The target was a Young's modulus of 67 GPa, within 1 GPa, for BaS (rock salt), to be reached by choosing the share of S replaced by Te. The calculations were done with PBEsol in Quantum ESPRESSO 7.5. Runs were possible only at 0, 25, 50 and 100 %.

The first run, at 25 %, gave 60 GPa. The result lay below the target, and a second point was needed to find the direction. At 50 % the value was 54 GPa.

Reversing direction, the next run was made at 0 %, giving 67 GPa. Since this lay within the tolerance, the search was complete.

All runs described above are listed below in the order in which they were carried out.

| share replaced (%) | Young's modulus (GPa) |
|---|---|
| 25 | 60 |
| 50 | 54 |
| 0 | 67 |